## Finding the biaxial strain in the (110) plane that gives InCuSe2 (I-42d) a chosen volume per atom

Using HSE06 in VASP, we search for the biaxial strain in the (110) plane at which the volume per atom of InCuSe2 (I-42d) comes to 25.34 Å³, allowing a deviation of 0.04 Å³. The calculations cover only the settings 0, +0.8, +1.6 and +2.4 %.

The first run, at 0 %, gives 24.88 Å³. The value so far is too low. Since stretching a crystal usually gives it more volume, the next run moves to +0.8 %, which gives 25.10 Å³. A straight line through the last two runs reaches the target at about +1.67 %. The nearest available setting is +1.6 %, and it gives 25.35 Å³. With this value inside the tolerance, the search stops. It takes three runs in all.